The share of As replaced by N at which BAs (zinc blende) reaches a chosen Young's modulus

Problem: find the share of As replaced by N for which the Young's modulus of BAs (zinc blende) is 287.02 GPa, within 20.00 GPa. Method: calculations with PBEsol, carried out in Quantum ESPRESSO. Calculations can only be carried out at the following settings: 0, 25, 50, 75 and 100 %.

A first run is made at 75 %, and it gives 548.18 GPa.

Too high so far. To learn which way the value moves, we make a second run at 25 %, which gives 344.18 GPa.

The linear estimate from the last two runs is about 11 %. The closest setting we can use is 0 %, and there the result is 294.63 GPa.

Since this value lies within the tolerance, no further run is needed.

The runs described so far are summarised in the following table, in the order they were made.

```
share replaced (%)  Young's modulus (GPa)
75                                 548.18
25                                 344.18
0                                  294.63
```